### Search over biaxial strain in the (001) plane for a set density in FeP2 (Pnnm)

The target is a density of 5.167 g/cm³ for FeP2 (Pnnm), with a tolerance of 0.020 g/cm³. The setting varied is biaxial strain in the (001) plane. Each run is a PBEsol calculation in VASP. The choice of setting is limited to 0, +1.5, +3 and +4.5 %.

The first run, at +4.5 %, gives 4.941 g/cm³. The last result was too low. The choice of the next setting follows from the fact that stretching a crystal usually lowers its density. That setting is +3 %. It yields 5.059 g/cm³. A straight line through the last two runs reaches the target at about +1.6 %. The nearest available setting is +1.5 %. It gives 5.179 g/cm³. This is within the tolerance of the target. The search ends.